I wanted to find the pressure at which the effective electron mass of La4Y2O9 (C2/m) reaches 1.18 mₑ, within 0.01 mₑ, using PBEsol calculations in VASP. I can only run calculations at the following settings: 0, 5, 10 and 15 GPa.

I began with a run at 0 GPa, which gave 1.22 mₑ. I started at the end of the available range and got a value that was too high. That leaves only the settings on one side, and I continued with 5 GPa, which gave 1.17 mₑ. The result lies within the tolerance of the target, so no further runs are needed. The exact target of 1.18 mₑ corresponds to roughly 4.00 GPa, interpolated between the runs.